The aim here is a band gap of 5.929 eV for SiO2 (Cc), to within 0.020 eV, by adjusting the pressure. Each trial is a calculation with PBEsol in Quantum ESPRESSO. It helps to keep in mind that the calculations cover just 0, 2, 4 and 6 GPa, and nothing beyond these settings.

We begin at 0 GPa, which gives 5.633 eV.

The first run already used a setting at one end of the available range, and its result came out too low. That leaves only settings on one side to try, so the next run uses 4 GPa. It gives 5.875 eV.

Still short of the target, we push on to 6 GPa. The run there yields 5.941 eV.

The target of 5.929 eV has now been reached closely enough, and the search finishes after three runs.

The table below lists every run described above, in the order in which it was carried out.

\begin{tabular}{lr}
\hline
pressure (GPa) & band gap (eV) \\
\hline
0 & 5.633 \\
4 & 5.875 \\
6 & 5.941 \\
\hline
\end{tabular}